We look for the pressure at which the volume per atom of Ga2PN (P-4m2) reaches 14.83 Å³, within 0.08 Å³, using PBE+D4 in CP2K. The available settings are 0, 2, 4 and 8 GPa, and runs are limited to these.

A first run at 0 GPa returns 15.54 Å³. It is known that pressure lowers the volume per atom. As the current value is too high, the search moves to 4 GPa and obtains 15.06 Å³. Going further in the same direction, 8 GPa returns 14.64 Å³. Closest to 14.83 Å³ is 8 GPa, with 14.64 Å³, but it still lies outside the tolerance, as does its neighbour in the pair 4 GPa and 8 GPa. The target lies between their results. Drawing a straight line between them, it would be met at about 6.2 GPa.